Among 13 crystals that contain molybdenum, which has a minimum direct gap of 1.344 eV, within 0.040 eV? We calculate the minimum direct gap for one candidate after another with LDA in SIESTA 5.4.2. These calculations start from structures relaxed with r2SCAN+rVV10.

Each candidate's mean atomic mass, known in advance, is given below.

\begin{tabular}{lr}
\hline
candidate & mean atomic mass (u) \\
\hline
Mo4TeS7 (R3m) & 61.3 \\
Hg2MoO4 (C2/c) & 80.2 \\
W3MoTe8 (Imm2) & 139.0 \\
WMo3Se8 (Imm2) & 92.0 \\
Mo2TeSe3 (P3m1) & 92.7 \\
WMoTe4 (Cm) & 131.7 \\
WMo3S8 (Imm2) & 60.7 \\
WMoO6 (Pmn2\_1) & 47.0 \\
MoS3 (Pnma) & 48.0 \\
MoTe4Br (P-1) & 114.4 \\
Mo4Te7Se (Cm) & 113.0 \\
WMo3Te8 (Imm2) & 124.4 \\
WMoTe4 (P-6m2) & 131.7 \\
\hline
\end{tabular}

For crystals that contain molybdenum, earlier results indicate that the minimum direct gap is mostly smaller where the mean atomic mass is higher. The choice of candidates follows this trend.

1. The first candidate is WMoTe4 (Cm). Its minimum direct gap comes out as 1.053 eV.
2. The result is below target, so a lower mean atomic mass is called for. Mo4Te7Se has 113.0 u and comes out at 0.885 eV.
3. This departs from the rule of thumb, since the result for Mo4Te7Se moved away from the target. The mean atomic mass is not all that counts. The search continues. As the result is too low, the search moves to a lower mean atomic mass and takes Hg2MoO4 (80.2 u), which comes out at 1.760 eV.
4. Drawing a straight line through the last two points gives a target mean atomic mass of about 95.8 u. The candidate closest to this is Mo2TeSe3, with 92.7 u. It yields 0.968 eV.
5. The line through the two most recent results reaches the target near a mean atomic mass of 86.8 u. We take WMo3Se8 (92.0 u) and obtain 1.322 eV.

The search therefore ends with this crystal.